## Matching a wanted minimum optical phonon frequency within crystals of space group P-1

I searched 11 crystals of space group P-1 for a minimum optical phonon frequency of 37 cm⁻¹, with a tolerance of 1 cm⁻¹, calculating one candidate at a time with HSE06+D3(BJ) in the unnamed plane-wave code. Earlier calculations give the volume per atom of each candidate, listed in the table below.

| candidate | volume per atom (Å³) |
|---|---|
| C8NCl4 | 16.109 |
| PH13C16O2 | 9.547 |
| PH2C8OF3 | 12.128 |
| PH2SeC8F3 | 12.771 |
| HgH4C3NF2 | 9.986 |
| SnAs2H22C16Br6F2 | 13.506 |
| H5C5N3O | 9.586 |
| H10C15O2 | 9.386 |
| C4S3Br4 | 22.555 |
| C4S3F4 | 16.480 |
| H5C9Cl | 10.413 |

I chose the next candidate using a trend from earlier results: for crystals of space group P-1, a larger volume per atom mostly means a lower minimum optical phonon frequency.

For H5C9Cl, my first candidate, the minimum optical phonon frequency is 24 cm⁻¹.

The value is too low, so H10C15O2 is tried next for its smaller volume per atom of 9.386 Å³. It gives 36 cm⁻¹.

This crystal is the one I was searching for.